This search looks for a work function of 4.1 eV, within 0.1 eV, among 8 films with (100) faces, calculating one candidate at a time with PBEsol in VASP 6.6.1. For each candidate, the mean nearest-neighbour distance from earlier calculations is as follows:

<table>
<tr><th>candidate</th><th>crystal structure</th><th>film</th><th>mean nearest-neighbour distance (Å)</th></tr>
<tr><td>Ni2AgSn(100)</td><td>–</td><td>7 Å, Ni at the surface</td><td>2.598</td></tr>
<tr><td>MoSiO4(100)</td><td>Cmmm</td><td>12.7 Å</td><td>1.816</td></tr>
<tr><td>MnAs(100)</td><td>Pnma</td><td>10.8 Å</td><td>2.385</td></tr>
<tr><td>CoNi4(100)</td><td>C2/m</td><td>10.6 Å</td><td>2.402</td></tr>
<tr><td>AlNi4Si3(100)</td><td>–</td><td>10 Å, Al at the surface</td><td>2.278</td></tr>
<tr><td>RuO2(100)</td><td>–</td><td>11 Å, O at the surface</td><td>1.917</td></tr>
<tr><td>Pd2W5Si5Ge3(100)</td><td>–</td><td>8 Å, Pd at the surface</td><td>2.579</td></tr>
<tr><td>Zr4ZnPt(100)</td><td>C2/m</td><td>21.7 Å</td><td>2.824</td></tr>
</table>

The choice draws on earlier results for films with (100) faces: there, a larger mean nearest-neighbour distance usually comes with a smaller work function.

1. The first run, on Ni2AgSn(100), yields 4.5 eV.
2. Since the result lies above the target, Zr4ZnPt(100) comes next, with a larger mean nearest-neighbour distance of 2.824 Å. Its value is 4.1 eV.

The search ends here. This crystal meets the target of 4.1 eV.